Goal: among 13 crystals of space group P-42m, find one with a mean nearest-neighbour distance of 1.99 Å within 0.03 Å. Each candidate is calculated in turn with GFN1-xTB using tblite 0.8.0.

Listed below: the known mean atomic mass of all candidates.

| candidate | mean atomic mass (u) |
|---|---|
| B4SbAs2P | 43.2 |
| Sc2Ga5InN8 | 41.6 |
| ScGa6InN8 | 43.1 |
| In4SbAs2P | 95.2 |
| Si6SnPb | 61.8 |
| Ga4SbAs2P | 72.7 |
| In4AsP2N | 76.3 |
| TiSi2Ge4Sn | 64.2 |
| Cu2HgI4 | 119.3 |
| Al4SbAs2P | 51.3 |
| GeSnC14 | 22.5 |
| Si6GeSn | 45.0 |
| Al2GaInP4 | 45.3 |

For crystals of space group P-42m, a higher mean atomic mass has mostly gone with a larger mean nearest-neighbour distance in earlier results. The choice is guided by that.

1. A first calculation, for In4SbAs2P, returns 2.63 Å.
2. That is too high, so a crystal with a lower mean atomic mass is next: Sc2Ga5InN8, whose mean atomic mass is 41.6 u. It gives 1.96 Å.

This crystal is the one sought, matching 1.99 Å. The search ends after two runs.